For Si (I4/mmm), the density depends on the share of Si replaced by Ge. Runs with LDA in CP2K 2026.2 are used to find where it equals 3.5 g/cm³, within 0.1 g/cm³. The available runs are limited to 0, 37.5, 62.5, 87.5 and 100 %.

Starting at 0 %, we obtain 2.3 g/cm³.

The opening run sat at one end of the range of settings. Its value is too low. This leaves only the settings on one side. The search continues with 37.5 %, which yields 3.5 g/cm³.

This meets the target of 3.5 g/cm³ within the tolerance. The search stops after two runs.